Search among crystals that contain cadmium for a set mean nearest-neighbour distance

Search among 17 crystals that contain cadmium for a mean nearest-neighbour distance of 2.50 Å, tolerance 0.04 Å. Method: PET-OMat-S in UPET, one candidate per run. The mean atomic mass of each candidate is already known:

| candidate | structure | mean atomic mass (u) |
|---|---|---|
| MgZnCd2F8 | Immm | 38.9 |
| Cd3BiSbAs2 | P-6m2 | 116.8 |
| Mg3Be3Cd2S8 | Cmm2 | 36.3 |
| Cd5Te4Se | R3m | 115.1 |
| CdCuAgSiTe4 | I-4 | 102.8 |
| Mg2Cd2Te3S | Pmm2 | 86.0 |
| Mg3Be2CdTe6 | Cm | 80.7 |
| ZnCdHgS3 | P3m1 | 79.1 |
| SrCd2P2 | P-3m1 | 74.9 |
| Cd2Co3Ni3N2 | P-4m2 | 60.6 |
| LiLaCdSb2 | Pmmm | 100.4 |
| RbCdBr3 | cubic perovskite | 87.5 |
| MgCdGePbO6 | R3 | 51.3 |
| Cd6Te3Se2S | P3m1 | 103.9 |
| CdFeCoSb2P6O24 | R3 | 29.7 |
| CdCu2SnSe4 | I-42m | 84.3 |
| Cd6TeSe3S2 | P2 | 91.9 |

For crystals that contain cadmium, earlier results show a trend: those with a higher mean atomic mass mostly have a larger mean nearest-neighbour distance. The search uses this.

We start with Cd5Te4Se. Result: 2.81 Å. Too high. Next is a crystal with a lower mean atomic mass: Cd6TeSe3S2, at 91.9 u. It gives 2.67 Å. A straight line through the last two results puts the target at a mean atomic mass of about 63.7 u. Of those left, Cd2Co3Ni3N2 comes nearest (60.6 u). It gives 2.09 Å. The last two results, on a straight line, point to a mean atomic mass of about 82.7 u. CdCu2SnSe4 (84.3 u) is nearest and gives 2.50 Å. This crystal fits the target 2.50 Å. The search ends here, after four runs.